### Candidates from crystals that contain sulfur with a prescribed band gap

This section describes a search among 10 crystals that contain sulfur for a band gap of 1.914 eV (tolerance 0.050 eV). Candidates were calculated sequentially with G0W0@PBEsol in VASP. The atomic positions and cell parameters used were those obtained from a previous PBE+D3(BJ) relaxation. The table below lists the candidates together with their mean atomic mass, which is known in advance.

| candidate | structure | mean atomic mass (u) |
|---|---|---|
| CdS | wurtzite | 72 |
| PtSnS4 | P-3m1 | 74 |
| SnSO | P-4m2 | 56 |
| In2SeS | P3m1 | 85 |
| InSbTe2S | R3m | 105 |
| ZrSO | P-4m2 | 46 |
| HfS2 | Pa-3 | 81 |
| HfS2 | I-42d | 81 |
| SbSI | Pnma | 94 |
| WSeS | R3m | 98 |

Previous results for crystals that contain sulfur show a general tendency for the band gap to be smaller when the mean atomic mass is higher, and candidates were chosen with this in mind.

Starting with HfS2 (Pa-3), the calculated band gap is 1.131 eV.

The result is under the target, so we moved to CdS, a crystal with a lower mean atomic mass (72 u). Its value is 1.938 eV.

Its value matches the target of 1.914 eV within the tolerance, so this is the crystal being looked for.